### Finding the pressure that gives HfB2 (P6/mmm) a chosen density

Let's find the pressure at which the density of HfB2 (P6/mmm) hits 11.350 g/cm³, within 0.020 g/cm³. We use VASP 6.6.1 with r2SCAN for each run. The list of possible settings is short: 0, 2.5, 5 and 10 GPa. Nothing outside that list can be run.

We begin at 0 GPa, which gives 11.236 g/cm³. The result is too low. It helps to recall that pressure raises the density. Following that, we try 5 GPa, which gives 11.446 g/cm³. From the last two runs, a linear estimate says about 2.7 GPa. We go to 2.5 GPa, as close as we can get, and the result is 11.342 g/cm³. That is within the tolerance, and the search stops after three runs.